Choosing the biaxial strain in the (001) plane that gives NiIrGe2 (Pmn2_1) a wanted strain normal to the plane

Using PET-OMat-S in UPET 0.3.1, we look for the biaxial strain in the (001) plane that brings the strain normal to the plane of NiIrGe2 (Pmn2_1) to -2.5 %, within 0.3 %. We're limited here, because the only settings available for a run are -2, -1, +1 and +2 %.

Beginning at -2 %, the result is 3.0 %. What we have so far is too high. Physics helps here: a crystal that is stretched in a plane usually gets thinner across it. Following that, the next setting is -1 %, and it gives 1.3 %.

Drawing a straight line through the last two points puts the target near +1.2 %, so we go to +1 %, the closest available setting, and get -1.3 %. Following a straight line through the last two results lands us near +1.9 %. Running at the closest setting, +2 %, we get -2.7 %. That is within the tolerance of the target, so the search stops here.